To find which of 14 crystals of two elements reaches a mean nearest-neighbour distance of 2.2612 Å to within 0.0400 Å, candidates were calculated in turn using GAM as implemented in VASP 6.6.1. For all candidates, the mean atomic mass is known beforehand, as shown below.

| candidate | mean atomic mass (u) |
|---|---|
| Sc2O3 (C2/m) | 27.58 |
| Ta4W (I4/m) | 181.53 |
| YP5 (P2_1/m) | 40.63 |
| IrO2 (rutile) | 74.74 |
| MgO2 (Pa-3) | 18.77 |
| HfIr (P4/mmm) | 185.36 |
| SnO2 (I-42d) | 50.24 |
| RuO2 (rutile) | 44.36 |
| BeS (zinc blende) | 20.54 |
| GeO2 (I-42d) | 34.88 |
| Pt2Mo (I4/mmm) | 162.04 |
| PbO2 (Pa-3) | 79.73 |
| VGa (Cmcm) | 60.33 |
| TiP (rock salt) | 39.42 |

Earlier results for crystals of two elements show that those with a higher mean atomic mass mostly have a larger mean nearest-neighbour distance, and this trend guided the choice.

1. For RuO2, the first crystal calculated, the mean nearest-neighbour distance is 1.9678 Å.
2. This is too low, so a crystal with a higher mean atomic mass is taken next: IrO2, with a mean atomic mass of 74.74 u. It gives 1.9818 Å.
3. As the value is below the target, Pt2Mo is chosen next for its higher mean atomic mass of 162.04 u, and it gives 2.7446 Å.
4. The value being too high, the search turns to PbO2, which has a lower mean atomic mass (79.73 u). Its calculated value is 2.2409 Å.

This crystal is therefore the one that was sought, and the search ended there.